At what biaxial strain in the (11-20) plane does the density of ZnTe (P6_422) come to 6.05 g/cm³, within 0.02 g/cm³? To find out, we ran r2SCAN calculations in the unnamed code at several settings. Only the settings -2.4, -1.2, 0, +1.2 and +2.4 % are available for runs, so the search is limited to these.

A first run at −1.2 % comes out at 6.28 g/cm³. Our current value is too high. Physics points the way here: stretching a crystal usually lowers its density. Following that, we moved to +1.2 % and obtained 6.09 g/cm³. The last step went the right way but not far enough, so the next run goes further, to +2.4 %. It gives 5.99 g/cm³. We have to stop here without a match. The settings +1.2 % and +2.4 % sit next to each other, and their results bracket the target of 6.05 g/cm³, but both miss it by more than the tolerance allows. The better one is +1.2 %, at 6.09 g/cm³, and a straight line between them crosses the target near +1.7 %.